Here 10 crystals that contain hafnium are searched for a minimum direct gap of 5.130 eV, within 0.100 eV. r2SCAN runs in GPAW take them one after another.

For each candidate, earlier calculations have already given the mean nearest-neighbour distance:

```
candidate     structure  mean nearest-neighbour distance (Å)
HfTiO4            I-4m2                               1.9857
HfCoBi     half-Heusler                               2.6641
NaLaHf2O6        P4/mmm                               2.2025
CaHfAl2O6           R32                               1.9342
HfSiO4         I4_1/amd                               1.7123
HfSiS4         I4_1/amd                               2.2071
Zr3HfO8           P-4m2                               2.0643
CaHfPb2O6          P4mm                               2.1474
Rb2HfI6           Fm-3m                               3.1330
ZrHfO4             P2_1                               2.0795
```

Among crystals that contain hafnium, those with a larger mean nearest-neighbour distance mostly have a smaller minimum direct gap, according to earlier results. The choice follows that.

HfTiO4 comes first, with a minimum direct gap of 2.923 eV.

To bring the value up, the next candidate has a smaller mean nearest-neighbour distance: HfSiO4 (1.7123 Å). It returns 6.288 eV.

Linear estimate from the last two results: a mean nearest-neighbour distance near 1.8064 Å. Of the remaining candidates, CaHfAl2O6, at 1.9342 Å, comes nearest. Result: 4.468 eV.

No match was found. Given the rule that guided the search and the values found so far, the mean nearest-neighbour distance of the wanted crystal should fall between 1.7123 Å and 1.9342 Å. Every untried candidate lies outside that range. The nearest value came from CaHfAl2O6, at 4.468 eV.